Calculations with PBEsol in GPAW 26.7.0 are used to find the pressure at which the mean nearest-neighbour distance of ZnCd2Te3 (I-4m2) is 2.6941 Å, within 0.0040 Å. Runs can be performed at 0, 1, 2, 3 and 4 GPa and at no other settings.

The search begins at 2 GPa, where the value is 2.6832 Å. The current value is too low. It is known that pressure usually brings the atoms closer together. The search therefore moves to 0 GPa, which yields 2.7202 Å.

A linear estimate from the last two runs gives about 1.4 GPa. Since 1 GPa is the nearest available setting, it is used next, yielding 2.7007 Å. Between 1 GPa and 2 GPa, two neighbouring settings, the result passes through the target value of 2.6941 Å, yet neither setting gives a result within the tolerance. 1 GPa is the closer of the two, with 2.7007 Å. By linear interpolation, the target would be reached at about 1.4 GPa.